The question is which of these 9 films that contain manganese has an electron affinity of 6.2 eV, within 0.1 eV. The electron affinity is calculated with PBEsol in VASP 6.6.1, one candidate at a time. The table lists the mean nearest-neighbour distance for each candidate, as obtained in earlier calculations.

| candidate | crystal structure | film | mean nearest-neighbour distance (Å) |
|---|---|---|---|
| MnTe(11-20) | wurtzite | 4.4 Å | 2.659 |
| MnSbS2Br(010) | C2/m | 3.8 Å | 2.439 |
| KMnCuS2(100) | I-4m2 | 3.9 Å | 2.418 |
| NbMnO4(100) | I-4m2 | 3.9 Å | 1.853 |
| Sr3Mn2O5(001) | – | 13 Å, Mn at the surface | 2.268 |
| MnCdTe2(11-20) | P3m1 | 4.5 Å | 2.672 |
| MnO2(001) | Pnma | 9.3 Å | 1.847 |
| MnZnTe2(11-20) | R3m | 8.7 Å | 2.613 |
| MnWO4(001) | P2/c | 10.0 Å | 1.862 |

For films that contain manganese, earlier results link a larger mean nearest-neighbour distance to a smaller electron affinity in most cases. This is used to pick the next candidate.

1. The search begins with Sr3Mn2O5(001), which gives 4.5 eV.
2. To bring the value up, the next candidate has a smaller mean nearest-neighbour distance: MnO2(001) (1.847 Å). The result is 6.2 eV.

That matches the target within the tolerance, so the search stops with this crystal.